Calculations with PBE in VASP 6.6.1 were run on one candidate at a time to find which of 15 films that contain magnesium had a band gap of 0.808 eV, within 0.100 eV. The following values of mean nearest-neighbour distance, one per candidate, came from earlier calculations.

| candidate | crystal structure | film | mean nearest-neighbour distance (Å) |
|---|---|---|---|
| Li2MgCd(110) | Heusler | 7.1 Å | 2.8437 |
| BaMg2Sb2(10-11) | P-3m1 | 14.9 Å | 2.9710 |
| Mg2In7(111) | – | 10 Å, Mg at the surface | 3.1175 |
| MgZnSeS(11-20) | P3m1 | 4.0 Å | 2.3395 |
| Ca6MgAu(100) | C2/m | 5.9 Å | 3.1449 |
| MgPd(110) | CsCl type | 6.8 Å | 2.7088 |
| MgScGaO4(11-20) | R3m | 6.7 Å | 1.9399 |
| MgSnS2(110) | P4/mmm | 5.6 Å | 2.5538 |
| KMgSb(100) | P4/nmm | 9.7 Å | 3.0778 |
| Mg3ZnO4(010) | C2/m | 4.5 Å | 2.0482 |
| Mg5Se2S3(11-20) | R3m | 6.2 Å | 2.4325 |
| MgBeO2(11-20) | P3m1 | 9.1 Å | 1.6813 |
| CsMgCl3(11-20) | – | 7 Å, Cl at the surface | 2.6926 |
| Mg2Si(110) | antifluorite | 11.2 Å | 2.7182 |
| MgCd2O3(10-10) | P-3m1 | 11.2 Å | 2.1636 |

Earlier results for films that contain magnesium showed that those with a larger mean nearest-neighbour distance mostly had a smaller band gap. This guided the choice of candidates.

The first calculation, for Mg5Se2S3(11-20), gave 2.865 eV.

To bring the value down toward the target, BaMg2Sb2(10-11) was taken next for its larger mean nearest-neighbour distance of 2.9710 Å. The result was 0.788 eV.

This crystal was accepted as the one sought, which ended the search.